Adjusting share of In replaced by B to reach a target mean nearest-neighbour distance in InP (zinc blende)

This search looks for the share of In replaced by B that brings the mean nearest-neighbour distance of InP (zinc blende) to 2.10 Å within 0.03 Å. All runs use PBE in VASP. For now, the runs are limited to the settings 0, 25, 50, 75 and 100 %.

A first run at 100 % comes out at 1.97 Å. Too low at the extreme setting means the remaining settings are all on one side. The next run uses 50 % and returns 2.19 Å. From the last two runs, a straight line puts the target at about 70 %. Closest to that is 75 %, with a result of 2.11 Å. After three runs, 75 % gives 2.11 Å, which is close enough to 2.10 Å.

Below, the runs described in this report are given in the order in which they were performed.

```
share replaced (%)  mean nearest-neighbour distance (Å)
100                                                1.97
50                                                 2.19
75                                                 2.11
```